We search 10 films with (110) faces that contain iridium for one with a surface energy of 2.91 J/m², within 0.08 J/m², and calculate the surface energy with PBEsol in GPAW for one candidate at a time. Earlier calculations provide the mean nearest-neighbour distance of each candidate, listed below.

```
candidate      crystal structure    film  mean nearest-neighbour distance (Å)
LiBeCuIr(110)              F-43m   3.9 Å                                2.369
Ir(110)                      fcc  16.3 Å                                2.647
LiGa2Ir(110)             Heusler   8.5 Å                                2.564
IrO2(110)                   Pa-3   3.4 Å                                1.882
Ta2NbIr(110)             Heusler   6.8 Å                                2.706
CuIr(110)                 P4/mmm  15.0 Å                                2.600
Mn2AuIr(110)              P4/mmm   7.9 Å                                2.616
IrRu(110)                 P4/mmm   9.5 Å                                2.618
AlGaIrRu(110)               P4mm   8.5 Å                                2.550
AlIr(110)              CsCl type  10.6 Å                                2.544
```

Earlier results for films with (110) faces that contain iridium show that those with a larger mean nearest-neighbour distance mostly have a higher surface energy, and this guides the choice. Our first calculation, for LiGa2Ir(110), yields a surface energy of 1.15 J/m². The last value lies below the target, so the next candidate needs a larger mean nearest-neighbour distance. We choose Ta2NbIr(110) (2.706 Å), which gives 2.87 J/m². The result identifies this crystal as the one sought, which completes the search.